## Locating a wanted density among crystals of space group Fm-3m

We look for the crystal among 9 crystals of space group Fm-3m whose density is 10.459 g/cm³, within 0.400 g/cm³, and calculate the density of one candidate at a time with SevenNet-0 in SevenNet.

We already know the mean atomic mass of every candidate and list it below.

```
candidate  mean atomic mass (u)
Li3Bi                     57.45
ZrRuPb2O6                 70.27
K3LaI6                   101.76
AgW3                     164.85
HfNbCl6                   60.51
SrGe2PbO6                 53.61
WMo3                     117.92
Sr2CaMoO6                 40.73
Na3YF6                    27.19
```

The choice follows a trend from earlier results for crystals of space group Fm-3m: those with a higher mean atomic mass mostly have a higher density.

First in line is K3LaI6, with a calculated density of 3.101 g/cm³. To raise the result, the next candidate is AgW3, whose mean atomic mass of 164.85 u is higher. It gives 16.597 g/cm³. Since the value is too high, the search moves to WMo3, whose mean atomic mass is lower at 117.92 u. Its result is 12.221 g/cm³. No untried candidate has a mean atomic mass between 101.76 u and 117.92 u, the range in which the results so far and the guiding rule place the wanted crystal. The search therefore ends here, after three runs. It comes closest to the target of 10.459 g/cm³ with WMo3, at 12.221 g/cm³.